Which of 11 films with (100) faces has a net spin moment per atom of 0.750 μB, within 0.050 μB? The net spin moment per atom is calculated with r2SCAN+rVV10 in the unnamed plane-wave code, one candidate at a time. All calculations used structures relaxed earlier with PBEsol.

Earlier calculations provide the density of states near the Fermi level listed below for each candidate.

```
candidate,crystal structure,film,DOS within 0.2 eV of the Fermi level (states/eV per atom)
LaMnAs(100),P4/nmm,10.0 Å,0.65
CaCo2P2(100),I4/mmm,7.6 Å,0.48
MgMnGe(100),P4/nmm,9.6 Å,0.49
ThFe2SiC(100),Cmcm,7.7 Å,0.63
TiNbO4(100),I-4m2,5.9 Å,0.25
CoNiRu(100),P2_1/m,8.7 Å,1.12
Co4Pd2Pt(100),–,"10 Å, Pt at the surface",0.83
FeMoSi2(100),P2_1,13.9 Å,0.58
VO2(100),P4_2/mnm,6.8 Å,0.35
Co4Pd3(100),–,"10 Å, Pd at the surface",0.82
LaFeSi(100),P4/nmm,4.0 Å,0.46
```

The choice is guided by earlier results for films with (100) faces: a higher density of states near the Fermi level usually comes with a larger net spin moment per atom. Co4Pd2Pt(100) is calculated first and gives 1.275 μB. This is too high, so the next candidate has a lower density of states near the Fermi level: FeMoSi2(100), with 0.58 states/eV per atom. It gives 0.512 μB. Following a linear estimate, the target should lie at a density of states near the Fermi level of about 0.66 states/eV per atom. No remaining crystal is closer to this than LaMnAs(100), at 0.65 states/eV per atom. Its result is 0.781 μB. The result is within the tolerance. This crystal is the one sought, found after three runs.